For SnS2 (CdI2 type), the biaxial strain in the (0001) plane is varied until the density comes to 4.514 g/cm³ within 0.005 g/cm³, with each run calculated by PBE+D3(BJ) in GPAW. At present, the calculations can be carried out at -1, -0.5, 0, +0.5 and +1 % only.

A first run at +0.5 % comes out at 4.487 g/cm³.
So far the result is too low. It is known that stretching a crystal usually lowers its density. Following this, the search moves to 0 % and obtains 4.512 g/cm³.
The search is complete after two runs, since the value meets the tolerance.